## A search among crystals that contain molybdenum for a given density

It is asked which of 11 crystals that contain molybdenum has a density of 11.911 g/cm³, within 0.200 g/cm³. The density is calculated with SCAN in VASP for one candidate at a time.

For all candidates the mean atomic mass is known in advance. The values are given in the following table.

```
candidate,structure,mean atomic mass (u)
NbW2MoC4,Pmm2,75.57
HfMoSi2,Pmm2,82.65
HfMoO5,Pm,50.63
MoN,NiAs type,54.98
MoSi2,I4/mmm,50.71
ZrMo3N4,P2/m,54.39
ZrMoSi2,Pmm2,60.84
TiVMoN3,P3m1,39.46
Nb5MoN6,Cmmm,53.71
TaMoN2,P-6m2,76.23
TiMoSi2,Pmm2,50.00
```

The choice is guided by a trend seen in earlier results for crystals that contain molybdenum: among them, a higher mean atomic mass mostly goes with a higher density.

As the first candidate, TiVMoN3 is taken. Its density comes out as 7.009 g/cm³.

The value is too low. The next candidate is therefore NbW2MoC4, whose mean atomic mass is higher, at 75.57 u, and for which 11.840 g/cm³ is obtained.

With this, the crystal that was sought has been found.